Which of the 15 crystals of space group Cm has an effective hole mass of 0.13 mₑ, to within 0.02 mₑ? The effective hole mass is calculated for one candidate at a time with PBE+D3(BJ) in GPAW. Structural relaxation was carried out separately, using PBE, before the properties were calculated.

The minimum direct gap of each candidate is known from earlier calculations and is listed below.

```
candidate,minimum direct gap (eV)
Al5Sb2As2P,0.92
Al8SbP7,0.57
AlIn2As2P,0.46
AlGa7As5P3,0.80
MgZn3Te4,1.18
MgZn3S4,2.25
Ga3In3As2P4,0.31
Ga8SbP7,0.46
Zn2CdHgTe4,0.34
MgZn3Se4,1.40
Al6SbAs3P2,1.33
AlGa3AsP3,1.35
Al2Ga4As3P3,1.02
Al2GaInO6,2.02
MgZn3O4,1.27
```

Earlier results for crystals of space group Cm show that those with a larger minimum direct gap mostly have a larger effective hole mass, and this guides the choice of the next candidate.

We begin with Ga8SbP7, which gives 0.20 mₑ. Too high. The next choice is Zn2CdHgTe4, whose minimum direct gap of 0.34 eV is smaller, and it yields 0.12 mₑ. With this result inside the tolerance, the crystal sought has been found.